For ZrSn2S6 (single layer), we search for the share of S replaced by Se that gives a lattice parameter a of 3.75 Å, with a tolerance of 0.01 Å. The calculations use r2SCAN in VASP. Runs can only be done at the following settings: 0, 16.7, 50, 83.3 and 100 %.

Our starting point is 16.7 %, with a result of 3.70 Å. That is too low. One run does not tell us which way to go, so we make a second run at 0 %, which gives 3.67 Å. A straight line through the last two runs reaches the target at about 45 %. The nearest setting available is 50 %, which gives 3.75 Å. This value is close enough to the target, and we stop after three runs.